# Screening films that contain aluminium for a wanted ionisation energy

For a set of 9 films that contain aluminium, the task is to find one with an ionisation energy of 5.8 eV, within 0.1 eV. Candidates are calculated one by one with HSE06@PBE in GPAW. Before these calculations, the structures were relaxed with a different method, PBE.

The table below lists the band gap of every candidate, taken from earlier calculations.

| candidate | crystal structure | film | band gap (eV) |
|---|---|---|---|
| Al3As2P(010) | Imm2 | 18.0 Å | 1.667 |
| AlInO3(11-20) | R3c | 10.4 Å | 3.209 |
| AlGa2N3(010) | Imm2 | 9.5 Å | 3.184 |
| AlInP2(11-20) | R3m | 4.0 Å | 2.804 |
| Al2O3(0001) | R-3c | 17.5 Å | 6.471 |
| NaAlAsI(110) | Fmmm | 8.8 Å | 1.257 |
| GaAlAs2(11-20) | P3m1 | 8.1 Å | 2.191 |
| Li3Al2GaO6(10-10) | P31m | 13.9 Å | 3.469 |
| LaAlO3(100) | I4/mcm | 5.4 Å | 5.324 |

Among films that contain aluminium, a larger band gap has mostly come with a higher ionisation energy in earlier results. The search used this to decide which candidate to try.

The first calculation, for AlGa2N3(010), gives 6.8 eV. Because this is too high, we move to a smaller band gap and calculate Al3As2P(010), whose band gap is 1.667 eV. This gives 5.8 eV. This crystal meets the target within the tolerance, which ended the search after two runs.